**Screening of crystals that contain silicon for a target effective hole mass**

This record covers a search among 10 crystals that contain silicon for an effective hole mass of 1.565 mₑ within 0.080 mₑ. The effective hole mass of each candidate was calculated individually, using GLLB-SC in GPAW 26.7.0. The geometries used were taken from prior relaxations with PBE. Values of band gap for all candidates, taken from previous calculations, were as follows.

```json
[
  {"candidate": "SiGeO4", "structure": "P2_1/c", "band gap (eV)": 4.8},
  {"candidate": "SiGe3O8", "structure": "Immm", "band gap (eV)": 3.9},
  {"candidate": "TiSi5C6", "structure": "P3m1", "band gap (eV)": 1.8},
  {"candidate": "SiSnC2", "structure": "P6_3mc", "band gap (eV)": 2.1},
  {"candidate": "Si4SnC5", "structure": "Cm", "band gap (eV)": 2.1},
  {"candidate": "ZrHf2SiO8", "structure": "Cm", "band gap (eV)": 6.5},
  {"candidate": "Si3GeO8", "structure": "P2/m", "band gap (eV)": 5.9},
  {"candidate": "ZrSi5N8", "structure": "Pm", "band gap (eV)": 4.6},
  {"candidate": "Hf3Si3N8", "structure": "R3", "band gap (eV)": 4.9},
  {"candidate": "SiPbO3", "structure": "cubic perovskite", "band gap (eV)": 3.2}
]
```

Among crystals that contain silicon, earlier data showed band gap and effective hole mass mostly rising together: a larger band gap usually meant a larger effective hole mass. Candidates were picked accordingly.

A first calculation for ZrSi5N8 returned 1.439 mₑ.

Since the value fell short of the target, SiGeO4 was chosen for its larger band gap of 4.8 eV. The result was 1.488 mₑ.

This crystal matched the requirement, and the search ended after two runs.